The aim here is to find the strain along [010] under uniaxial stress at which Si4Sn3C (Pm) has a volume per atom of 22.12 Å³, to within 0.02 Å³. The runs were done with r2SCAN in VASP. Bear in mind that we can only look at 0, +1, +2 and +3 %, since those are the settings for which runs can be done here.

Starting from +3 %, the first result is 22.23 Å³. The value so far is too high. Since stretching a crystal usually gives it more volume, the next setting to try is +1 %, which gives 22.07 Å³. A straight line through the last two runs reaches the target at about +1.6 %. The nearest available setting is +2 %, which gives 22.15 Å³. No setting reaches the target within the tolerance. The target of 22.12 Å³ lies between the results for +1 % and +2 %, which are neighbours, but neither is close enough. The nearer one is +2 %, with 22.15 Å³. A straight line between the two results would hit the target at about +1.6 %.